Using r2SCAN in VASP, the effective electron mass is calculated candidate by candidate until one of the 8 crystals that contain germanium comes within 0.010 mₑ of 0.702 mₑ.

From earlier calculations, the candidates have the following values of the band gap.

```json
[
  {"candidate": "Si9Ge5 (C2)", "band gap (eV)": 0.743},
  {"candidate": "Sr3HfGeO7 (I4mm)", "band gap (eV)": 3.327},
  {"candidate": "ZrGeC2 (R3m)", "band gap (eV)": 1.468},
  {"candidate": "Sc4GeSnTe8 (C222)", "band gap (eV)": 0.464},
  {"candidate": "SrAlGeH (P3m1)", "band gap (eV)": 1.014},
  {"candidate": "HfGeO4 (P6_3mc)", "band gap (eV)": 5.191},
  {"candidate": "MgAg2GeSe4 (I-4)", "band gap (eV)": 0.969},
  {"candidate": "Ge3Sn3N8 (P-6)", "band gap (eV)": 1.158}
]
```

For crystals that contain germanium, earlier results suggest that the effective electron mass is mostly larger where the band gap is larger. Candidates are chosen with this in mind. For Sc4GeSnTe8, the first candidate, the result is 0.481 mₑ. The result falls short of the target. Moving to a larger band gap, the next candidate is ZrGeC2 (1.468 eV), which gives 0.433 mₑ. The result for ZrGeC2 moved away from the target, against the rule of thumb, so band gap is not all that counts. The search goes on. With the result too low, Sr3HfGeO7 follows, having a larger band gap of 3.327 eV. It gives 0.537 mₑ. Since the value is below the target, a candidate with a larger band gap is chosen: HfGeO4, at 5.191 eV. Its result is 0.697 mₑ. That makes it the crystal sought, and the search stops after four runs.